The question was which of 10 crystals of space group Pmm2 had a maximum zone-centre phonon frequency without LO shift of 871 cm⁻¹, within 20 cm⁻¹. We calculated the maximum zone-centre phonon frequency without LO shift one candidate at a time, with PBE in VASP.

The volume per atom of every candidate was already known from earlier calculations. Here they are.

| candidate | volume per atom (Å³) |
|---|---|
| VWC2 | 9.963 |
| AlInAsN | 18.850 |
| TaWN2 | 10.645 |
| GaBSbP | 19.434 |
| HgPbTeSe | 39.032 |
| MgCdPCl | 27.175 |
| Al3BN4 | 9.412 |
| GaSbAsN | 20.067 |
| BaPbAsI | 51.486 |
| GaInBiAs | 31.466 |

Among crystals of space group Pmm2, a larger volume per atom had mostly gone with a lower maximum zone-centre phonon frequency without LO shift in earlier results. We used this to choose.

1. We started with GaSbAsN. It gave 404 cm⁻¹.
2. That was too low. So a crystal with a smaller volume per atom came next: Al3BN4, with 9.412 Å³. It gave 881 cm⁻¹.

The crystal matched the target. We stopped here.